Search among crystals of space group R3m for a given density

The task is to find which of 12 crystals of space group R3m has a density of 4.636 g/cm³, within 0.100 g/cm³. Single-candidate runs with rev-vdW-DF2 in Quantum ESPRESSO are used. The following table gives the mean atomic mass, known beforehand, for every candidate.

```
candidate    mean atomic mass (u)
GeSe                        75.80
GeTe                       100.11
ReSeS                       99.08
Sn2Sb2Te5                  124.33
BiSb3Te3Se3                119.40
TiPbTe3                    127.57
Si4GeC5                     24.50
ZnSnSeS                     73.78
GeS                         52.34
GeSnPbC                    102.64
SnBiSbS4                    82.53
BSbN2                       40.15
```

The selection uses a trend seen in earlier results for crystals of space group R3m: a higher mean atomic mass mostly comes with a higher density.

Run 1: TiPbTe3, density 6.957 g/cm³. The result is too high. ZnSnSeS, with a lower mean atomic mass of 73.78 u, follows and gives 4.698 g/cm³. This meets the target within the tolerance, and the search among the crystals ends here.